## Searching crystals that contain thallium for a target volume per atom

Here the aim was a volume per atom of 17.9 Å³, within 0.7 Å³, among 14 crystals that contain thallium. Each candidate was calculated in turn at the PBE+U level in VASP 6.6.1.

For every candidate, the mean atomic mass is available beforehand, as listed below.

| candidate | structure | mean atomic mass (u) |
|---|---|---|
| VTl3F7 | Cm | 72 |
| RbCrTl2O3 | Pnma | 85 |
| Eu4TlIr | F-43m | 167 |
| NaMnTl2F6 | I4/mmm | 60 |
| TlCoW2O8 | P1 | 63 |
| EuMgTl | Pnma | 127 |
| MnTlOF3 | P2_1 | 55 |
| VTl5F9 | Pmc2_1 | 83 |
| MnTlGe2O6 | C2/c | 50 |
| Gd2Tl15Ge2 | R-3m | 186 |
| CrTl3O3 | I-43m | 102 |
| MnTlNiF6 | Imma | 48 |
| LiTl2CoF6 | C2/c | 59 |
| Cs2TlNiF6 | Fm-3m | 64 |

For crystals that contain thallium, earlier results indicate that the volume per atom is mostly larger where the mean atomic mass is higher. This served as a guide in the search.

With MnTlNiF6 as the first candidate, the volume per atom is 15.7 Å³. The result falls short of the target. Moving to a higher mean atomic mass, we calculated TlCoW2O8 (63 u) and obtained 18.3 Å³. No other candidates were needed, because this crystal meets the target of 17.9 Å³ within the tolerance.